# Adjustment of biaxial strain in the (11-20) plane to set the minimum direct gap of GaAlN2 (R-3m)

The minimum direct gap of GaAlN2 (R-3m) was to be brought to 2.868 eV, within 0.020 eV, by choice of the biaxial strain in the (11-20) plane. The runs used PBE in VASP 6.6.1. Relaxation of the structures had been done with PBEsol, ahead of the calculations listed here. The set of settings was fixed in advance at -1, 0, +1 and +2 %, so runs could be made at these values only.

At +2 %, the first run gave 2.457 eV. After the first run at an extreme setting gave a value that was too low, the search was limited to settings on one side. The result for 0 % was 2.837 eV.

The right way, but not far enough: a run at -1 %, further along, gave 2.919 eV. The search stopped here with no setting inside the tolerance. The target, 2.868 eV, lay between the results of the adjacent settings -1 % and 0 %, and neither was within the tolerance. Of the two, 0 % was closer, with 2.837 eV. A straight line between the results met the target at about -0.4 %.